One candidate at a time, calculations with PBE+D3(BJ) in the unnamed code determine the band gap until one of 10 crystals of space group P-1 gives 5.49 eV within 0.20 eV.

The following table lists the mean atomic mass of each candidate, which is already known.

```
candidate    mean atomic mass (u)
BH8C2N                          5
N                              14
Al                             27
BH12C4N                         5
ZrS2                           52
S                              32
H2C2O                           8
H5C3                            5
CdH4C4N2Cl2                    20
F                              19
```

Among crystals of space group P-1, a higher mean atomic mass mostly goes with a smaller band gap, according to earlier results. The search uses this to choose candidates. The first candidate is S. Its band gap is 0.00 eV. Too low. A candidate with a lower mean atomic mass follows, namely BH8C2N at 5 u, and yields 5.39 eV. This crystal is the one the search looks for, so the search stops here.